TaRuN2 (P-6): mean nearest-neighbour distance against pressure

At what pressure does the mean nearest-neighbour distance of TaRuN2 (P-6) equal 2.038 Å to within 0.001 Å? This is determined by PBE calculations in Quantum ESPRESSO. Only the settings 0, 1.5, 3 and 6 GPa can be computed.

The first run, at 0 GPa, gives 2.042 Å. Present result: too high. Relevant relation: pressure usually brings the atoms closer together. Next setting: 1.5 GPa. Result at 1.5 GPa: 2.039 Å. The result lies within the tolerance, so the search ends here.